## Screening films that contain niobium for a target density of states near the Fermi level

Using r2SCAN in the unnamed plane-wave code, we calculate the density of states near the Fermi level of one candidate after another from 13 films that contain niobium until one comes within 0.02 states/eV per atom of 0.91 states/eV per atom. Previous calculations provide the mean nearest-neighbour distance of each candidate, and the table below gathers them together.

```json
[
  {"candidate": "NbB2(10-11)", "crystal structure": "P6/mmm", "film": "16.6 Å", "mean nearest-neighbour distance (Å)": 1.9777},
  {"candidate": "TiNb3C2N2(11-20)", "crystal structure": "P-6m2", "film": "6.1 Å", "mean nearest-neighbour distance (Å)": 2.0509},
  {"candidate": "NbW2Mo3(100)", "crystal structure": "C2/m", "film": "9.5 Å", "mean nearest-neighbour distance (Å)": 2.6519},
  {"candidate": "NbGe2(11-20)", "crystal structure": "P6_222", "film": "10.7 Å", "mean nearest-neighbour distance (Å)": 2.6400},
  {"candidate": "TiNbC(11-20)", "crystal structure": "P3m1", "film": "4.6 Å", "mean nearest-neighbour distance (Å)": 2.0444},
  {"candidate": "Nb7Ru(100)", "crystal structure": "I4/mmm", "film": "6.9 Å", "mean nearest-neighbour distance (Å)": 2.7582},
  {"candidate": "NbSiAs(100)", "crystal structure": "P4/nmm", "film": "7.0 Å", "mean nearest-neighbour distance (Å)": 2.5650},
  {"candidate": "Ta2NbSi2Ge4(001)", "crystal structure": "–", "film": "13 Å, Ge at the surface", "mean nearest-neighbour distance (Å)": 2.6188},
  {"candidate": "ZrTiNbN3(010)", "crystal structure": "Imm2", "film": "6.6 Å", "mean nearest-neighbour distance (Å)": 2.1220},
  {"candidate": "Nb4As3P(010)", "crystal structure": "Cm", "film": "8.5 Å", "mean nearest-neighbour distance (Å)": 2.5209},
  {"candidate": "NbWCN(11-20)", "crystal structure": "P3m1", "film": "7.3 Å", "mean nearest-neighbour distance (Å)": 2.1095},
  {"candidate": "NbWMo2(010)", "crystal structure": "Cmm2", "film": "6.8 Å", "mean nearest-neighbour distance (Å)": 2.7075},
  {"candidate": "Nb2V2CN3(100)", "crystal structure": "Imm2", "film": "7.2 Å", "mean nearest-neighbour distance (Å)": 2.0323}
]
```

Earlier results for films that contain niobium show that those with a larger mean nearest-neighbour distance mostly have a higher density of states near the Fermi level. This guides the choice of the next candidate.

Starting with NbB2(10-11), we obtain a density of states near the Fermi level of 0.27 states/eV per atom.

That is too low, so the next candidate is a crystal with a larger mean nearest-neighbour distance: Nb7Ru(100), whose mean nearest-neighbour distance is 2.7582 Å. It gives 1.13 states/eV per atom.

From the last two results, a straight line suggests a mean nearest-neighbour distance of about 2.5585 Å. The remaining candidate closest to this is NbSiAs(100) (2.5650 Å), giving 0.50 states/eV per atom.

Assuming a straight line through the last two results gives an estimated mean nearest-neighbour distance of 2.6907 Å. Of the candidates still open, NbWMo2(010), with 2.7075 Å, is closest. It gives 0.92 states/eV per atom.

This crystal is therefore the one we were looking for, and no further candidates need checking.